Finding the biaxial strain in the (001) plane at which HfSiC2 (P-4m2) reaches a target band gap

To answer at which biaxial strain in the (001) plane the band gap of HfSiC2 (P-4m2) reaches 0.39 eV within 0.01 eV, runs with LAK in VASP 6.6.1 are carried out. Only the settings -0.75, 0, +0.75 and +1.5 % were available for the runs.

At 0 %, the first run yields 0.26 eV. One run does not reveal in which direction a higher value lies, so a second run is made at +0.75 %. The result is 0.37 eV. The last step went the right way but not far enough, so the next run is at +1.5 %, further on. It gives 0.39 eV. Since this result is close enough to the target of 0.39 eV, the search ends.